**The share of Sr replaced by Ba at which SrAl2 (cubic Laves) reaches a given lattice parameter a**

The runs below search for the share of Sr replaced by Ba that gives SrAl2 (cubic Laves) a lattice parameter a of 8.2586 Å, allowing 0.0020 Å either way. They were done with PBEsol in GPAW. Calculations exist at 0, 6.25, 12.5 and 25 %. Settings in between were not run.

The first run, at 6.25 %, gives 8.2233 Å. Too low so far. A second point is needed to find the direction, and the run at 12.5 % gives 8.2368 Å. From a straight line through the last two points, the target lies at about 22.6 %. The run at 25 %, which is closest to that, gives 8.2587 Å. Since this falls within the tolerance, the search is complete.

The runs described above are summarised in the table below, in the order in which they were performed.

```
share replaced (%)   a (Å)
6.25                8.2233
12.5                8.2368
25                  8.2587
```